The task is to find, among 10 crystals that contain cadmium, one with a formation energy of -0.91 eV/atom ± 0.04 eV/atom. Candidates are calculated one after another with MACE-MPA-0 in MACE 0.3.16. For every candidate, the mean atomic mass is known in advance:

```
candidate    structure  mean atomic mass (u)
CdGeO3            R-3c                  46.6
MgCdTe2          I-42d                  98.0
Zn2CdCuO4           Pm                  46.3
MgZn2Cd2Se5       C2/m                  77.5
Cd2Ag2AsPO8       Amm2                  48.2
ZnCd5O6             Cm                  60.3
Zn3Cd2O5          Imm2                  50.1
Mg2CdSnSe4      P4/mmm                  74.5
Cd2Ge2Sb3P          C2                  95.8
CdTiO3             R32                  41.7
```

Earlier results for crystals that contain cadmium show that those with a higher mean atomic mass mostly have a higher formation energy. This guides the choice of the next candidate.

Zn3Cd2O5 is calculated first, and its formation energy is -1.38 eV/atom. Since the value is too low, the next crystal should have a higher mean atomic mass. The choice is ZnCd5O6, at 60.3 u, and it yields -1.18 eV/atom. Joining the last two results by a straight line gives a mean atomic mass of roughly 74.1 u for the target. The nearest candidate left is Mg2CdSnSe4 (74.5 u), and it gives -0.80 eV/atom. The search is concluded at this step. Given the rule that guided it and the values obtained, the mean atomic mass sought lies between 60.3 u and 74.5 u. Among the candidates that have not been tried, there is none in this range. For comparison, the closest result was that of Mg2CdSnSe4, at -0.80 eV/atom, after three runs in total.